Screening crystals that contain hafnium by mean nearest-neighbour distance

This part records a search among 13 crystals that contain hafnium for a mean nearest-neighbour distance of 2.3254 Å, within 0.0200 Å. Each candidate was calculated on its own with PBEsol in the unnamed plane-wave code. For all candidates the mean atomic mass was known beforehand, as listed here.

| candidate | mean atomic mass (u) |
|---|---|
| Hf8Mo4CN3 (P-3m1) | 117 |
| HfTiSi4 (P2_1/m) | 56 |
| HfRuSi (P-62m) | 103 |
| La2MgHfO6 (R3) | 58 |
| Hf2TaN3 (P-6m2) | 97 |
| HfTiAsC (P3m1) | 78 |
| HfTiSnN3 (I4mm) | 65 |
| HfNb2CN2 (P3m1) | 67 |
| Hf2Ti3TaN6 (Cm) | 64 |
| ZrHf2VN4 (Cmmm) | 69 |
| ZrHfNb2N4 (Cmmm) | 64 |
| HfSiSn2O8 (P3m1) | 48 |
| HfS (NiAs type) | 105 |

Earlier results show that, among crystals that contain hafnium, a higher mean atomic mass mostly goes with a larger mean nearest-neighbour distance. This guided which candidate I tried next.

1. I started with HfSiSn2O8, whose mean nearest-neighbour distance came out as 1.7884 Å.
2. The value lies below the target, so I went on to HfRuSi, whose mean atomic mass is higher (103 u). It gave 2.5477 Å.
3. The result was above the target, so the next run was ZrHf2VN4, with its lower mean atomic mass of 69 u. It gave 2.1913 Å.
4. Following a straight line through the last two results leads to a mean atomic mass of about 82 u. I ran HfTiAsC, the nearest remaining candidate at 78 u, and obtained 2.3145 Å.

This crystal is the one I was looking for, so the search ends here.